### Matching the volume per atom of BN (wurtzite) to a goal through the isotropic strain

Using LDA in the unnamed code, we look for the isotropic strain that brings the volume per atom of BN (wurtzite) to 5.95 Å³, with a tolerance of 0.03 Å³. The available settings are limited to 0, +0.6, +1.2, +1.8, +2.4 and +3 %.

The first run, at 0 %, gives 5.76 Å³. Our current value is too low, and a stretched lattice has more volume per atom. The search therefore moves to +1.8 %, which gives 6.07 Å³.

Drawing a straight line through the last two results, we expect the target near +1.10 %. We take the closest available setting, +1.2 %, and get 5.96 Å³. This lies within the tolerance around the target of 5.95 Å³, and the search stops after three runs.